For HgCdTe2 (P3m1) I look for the pressure that brings the density to 6.87 g/cm³ within 0.03 g/cm³. The runs are MACE-MPA-0+D3(BJ) calculations done in MACE 0.3.16. The available settings are limited to 0, 1, 2 and 4 GPa. No other settings can be run.

The run at 2 GPa comes first and gives 7.02 g/cm³.

The value so far is too high. Since pressure raises the density, I move to 1 GPa, which gives 6.88 g/cm³.

The result falls inside the tolerance, and I stop the search at this point.